The uniaxial stress of TaV2 (cubic Laves) was calculated with GPAW at the PBE level for several values of the strain along [001] under uniaxial stress, until a value of 0.89 GPa was reached within 0.20 GPa. The search is limited to the values -1.5, -0.75, +0.75 and +1.5 %, at which calculations can be performed.

The first calculation, performed at -0.75 %, yielded -0.91 GPa. The value obtained so far was too low. Since more stretching needs more tensile stress, the search moved to +1.5 %, which gave 1.95 GPa. A linear estimate from the previous two runs suggests +0.67 %. Accordingly, +0.75 % was chosen as the nearest available setting, yielding 0.94 GPa. Agreement within the tolerance was thereby reached after three runs, and the search was ended.